## Finding the right share of Si replaced by Sn for the shear modulus of SiGe (zinc blende)

Our aim was to tune the share of Si replaced by Sn until the shear modulus of SiGe (zinc blende) came within 1 GPa of 35 GPa. All runs were done in UPET with PET-OMat-S. The runs were limited to 0, 25, 50, 75 and 100 %, so no other settings were available to us.

The run at 25 % comes out at 44 GPa. This is too high, and one run cannot tell us which way to go, so we tried 75 % next. It gives 30 GPa.

A straight line through the last two runs reaches the target at about 57 %. The nearest setting we can use is 50 %, and it gives 35 GPa. That is within the tolerance, so the search stops here.